The task is to find, among 8 crystals that contain tantalum, one whose bulk modulus is 167 GPa within 4 GPa. The bulk modulus comes from PET-MAD-S 1.6 calculations in UPET, run for one candidate at a time. Earlier calculations give the mean nearest-neighbour distance for every candidate, listed below.

| candidate | structure | mean nearest-neighbour distance (Å) |
|---|---|---|
| TaNbC2 | Fd-3m | 2.230 |
| SrTaNO2 | C2/m | 2.118 |
| TaNb2V3N6 | P31m | 1.916 |
| Ta2W2CN3 | Fmm2 | 2.203 |
| Ta2Mo | Fmmm | 2.750 |
| TiTaNb2N4 | R3m | 2.152 |
| ZrTaSi2 | P2_1/m | 2.529 |
| TaNbS8 | P422 | 2.248 |

The choice follows a trend seen in earlier results for crystals that contain tantalum: those with a larger mean nearest-neighbour distance mostly have a lower bulk modulus. Starting with TaNbC2, the calculated bulk modulus is 230 GPa. The result is above the target, so I moved to a crystal with a larger mean nearest-neighbour distance, namely ZrTaSi2 at 2.529 Å. It gives 166 GPa. The value is acceptably close to 167 GPa, which makes this crystal the answer.